### The in-plane stress of Si5Pb3 (Pmm2) as a function of biaxial strain in the (001) plane

We want to find the biaxial strain in the (001) plane at which the in-plane stress of Si5Pb3 (Pmm2) comes to 1.2 GPa, to within 0.1 GPa, and use PBE calculations in CP2K for this purpose. The calculations can only be run at the following settings: -2, -1, +1 and +2 %.

Our first run is at −1 %. It gives −0.6 GPa.
Our current result is too low. We know from physics that more stretching needs more tensile stress. This points to +1 % as the next setting, and the calculation gives 0.6 GPa.
The linear estimate from the last two runs is about +2.0 %. The nearest available setting is +2 %, and there the value is 1.3 GPa.
Since this lies within the tolerance, no further runs are needed. In total the search took three runs.